Among 15 crystals that contain aluminium, which has a Young's modulus of 66.96 GPa, within 6.00 GPa? We calculate the Young's modulus for one candidate after another with PET-OMat-S in UPET.

From earlier calculations, the candidates have the following formation energy:

```
candidate           structure  formation energy (eV/atom)
Al6Co2Ni3Cu                Cm                       -0.55
AlSb                 wurtzite                       -0.14
YAlN2                     R3m                       -1.22
AlSbAsN                  P3m1                        0.05
Al8Co3Cu3Rh2             Pmm2                       -0.57
Al2Co5Pt                 R-3m                       -0.25
Al5As2P3                 Imm2                       -0.57
Al4CoNi3                Im-3m                       -0.63
AlFe6AsN2               I-42m                       -0.18
AlCoCu           half-Heusler                        0.20
TiAlIr                   P3m1                       -0.43
Al2Ga6In4Sb9As3            Cm                       -0.16
Al4Ni3Cu2Ir              P3m1                       -0.39
Al2GaPN2                 P2_1                       -0.80
Al3Ga2InP6                 Cm                       -0.48
```

For crystals that contain aluminium, earlier results indicate that the Young's modulus is mostly lower where the formation energy is higher. The choice of candidates follows this trend.

The first run concerns AlFe6AsN2 and gives 177.42 GPa.

This result is too high. A crystal with a higher formation energy is tried next. That is AlCoCu, with a formation energy of 0.20 eV/atom. It gives 11.06 GPa.

A linear estimate based on the last two runs points to a formation energy of about 0.07 eV/atom. AlSbAsN, at 0.05 eV/atom, is the nearest remaining choice and gives 40.55 GPa.

A straight line through the last two results puts the target at a formation energy of about -0.08 eV/atom. Of the remaining candidates, AlSb comes nearest (-0.14 eV/atom). It gives 70.38 GPa.

AlSb meets the target with 70.38 GPa. The search took four runs.